## Finding the right shear strain between [1-100] and [11-20] for a target band gap in GaAgO2 (R-3m)

For GaAgO2 (R-3m), I searched for the shear strain between [1-100] and [11-20] that sets its band gap to 2.324 eV, within 0.006 eV, using evGW@r2SCAN in VASP 6.6.1. Before these calculations, I had relaxed the crystal structures with PBEsol. I could only run the calculations at 0, +2.25, +4.5 and +6.75 %, so the answer has to come from those settings.

I started at 0 % and got 2.356 eV.

At the edge of the available range, the first setting gives a value above the target. The search is thus restricted to one side. Setting +4.5 % is tried next and yields 2.287 eV.

Drawing a straight line through the last two results, I expect the target near +2.1 %. I ran the closest available setting, +2.25 %, and got 2.320 eV.

Since this is within the tolerance, there was no need for another run.